Picking a crystal with a set volume per atom from crystals that contain aluminium

Which of these 13 crystals that contain aluminium has a volume per atom of 29.390 Å³, give or take 0.600 Å³? One candidate at a time, SevenNet-l3i5 calculations in SevenNet answer that. The mean atomic mass is already known for every candidate, as listed below.

| candidate | mean atomic mass (u) |
|---|---|
| ScAl2InO6 (Imm2) | 31.0 |
| LaLuAl2O6 (P4/mmm) | 46.4 |
| AlAgTeS (P1) | 73.6 |
| AlInCu2O4 (C2/m) | 41.6 |
| AlCuF4 (Cmmm) | 27.8 |
| AlInSbAs (R3m) | 84.6 |
| Al8CoNi3 (P4/mmm) | 37.6 |
| Al2GaP3 (P3m1) | 36.1 |
| Al3Ga2InAs6 (Cm) | 65.4 |
| YAl2Ni (Cmcm) | 50.4 |
| Al2In4As3N3 (P3m1) | 65.0 |
| Al3NiPtIr (P4mm) | 87.8 |
| TiAlCu2 (Heusler) | 50.5 |

The choice is guided by a trend seen in earlier results for crystals that contain aluminium: a higher mean atomic mass mostly goes with a larger volume per atom.

1. Starting with Al8CoNi3, the result is 15.061 Å³.
2. Too low. Moving to a higher mean atomic mass, the next candidate is AlInSbAs at 84.6 u, giving 29.593 Å³.

It falls within the tolerance, so the crystal has been found.